The aim was to find which of 12 crystals of space group I4_1/amd that contain oxygen had a lattice parameter a of 7.32 Å, within 0.06 Å. The lattice parameter a was calculated for one candidate at a time with PBE+U in VASP.

Known values of the mean atomic mass for the candidates were as follows.

| candidate | mean atomic mass (u) |
|---|---|
| TbVO4 | 45.64 |
| GdVO4 | 45.36 |
| GdAsO4 | 49.36 |
| V2Hg2OF6 | 57.55 |
| Fe2Sb2O7 | 42.47 |
| Ni2Tc2O7 | 38.49 |
| CdFe2O4 | 41.16 |
| CdNi2O4 | 41.97 |
| Mn2Tc2O7 | 37.81 |
| Cr2SbO5 | 38.22 |
| Sc2Cr2O7 | 27.81 |
| GaCo2O4 | 35.94 |

The search drew on earlier results for crystals of space group I4_1/amd that contain oxygen, in which a higher mean atomic mass mostly coincided with a larger lattice parameter a.

First, Fe2Sb2O7 was calculated. Its lattice parameter a came out as 7.24 Å. The result lay below the target. The next candidate, GdVO4, had a higher mean atomic mass (45.36 u) and gave 7.31 Å. This crystal met the target, so the search stopped here.